Which of 17 crystals that contain copper has a density of 12.230 g/cm³, within 0.400 g/cm³? The density is calculated with PBE in CP2K, one candidate at a time. The table lists the known mean atomic mass of every candidate.

```json
[
  {"candidate": "KZrCuS3", "structure": "Cmcm", "mean atomic mass (u)": 48},
  {"candidate": "AlInCu2", "structure": "P2/m", "mean atomic mass (u)": 67},
  {"candidate": "Ca2CuAsO4", "structure": "P4/mmm", "mean atomic mass (u)": 35},
  {"candidate": "Al2CuAg", "structure": "P-3m1", "mean atomic mass (u)": 56},
  {"candidate": "CuTe", "structure": "zinc blende", "mean atomic mass (u)": 96},
  {"candidate": "Al4CuPt", "structure": "P4/mmm", "mean atomic mass (u)": 61},
  {"candidate": "MgCu2S2", "structure": "P-4m2", "mean atomic mass (u)": 43},
  {"candidate": "Al2CuPt", "structure": "P2/m", "mean atomic mass (u)": 78},
  {"candidate": "Al2Ni3Cu3", "structure": "R-3m", "mean atomic mass (u)": 53},
  {"candidate": "Cu3Au7", "structure": "C2", "mean atomic mass (u)": 157},
  {"candidate": "Zn4CoCu2Au", "structure": "Pmmm", "mean atomic mass (u)": 81},
  {"candidate": "Cu5Se2S3", "structure": "R3m", "mean atomic mass (u)": 57},
  {"candidate": "Al2CoCu2", "structure": "R3m", "mean atomic mass (u)": 48},
  {"candidate": "Cu3Pt", "structure": "Cu3Au type", "mean atomic mass (u)": 96},
  {"candidate": "TiCu", "structure": "R-3m", "mean atomic mass (u)": 56},
  {"candidate": "AlCuAg", "structure": "Pmmm", "mean atomic mass (u)": 66},
  {"candidate": "CuPt", "structure": "P3m1", "mean atomic mass (u)": 129}
]
```

In earlier results for crystals that contain copper, mean atomic mass and density mostly rise together, a higher mean atomic mass coming with a higher density. The next candidate is chosen accordingly.

Calculated first, Cu5Se2S3 gives 4.954 g/cm³.

The value is too low, so CuPt is tried next for its higher mean atomic mass of 129 u. It gives 15.218 g/cm³.

This is above the target. A candidate with a lower mean atomic mass should help, and Cu3Pt has one, at 96 u. Its result is 12.276 g/cm³.

The search therefore ends here with the crystal sought.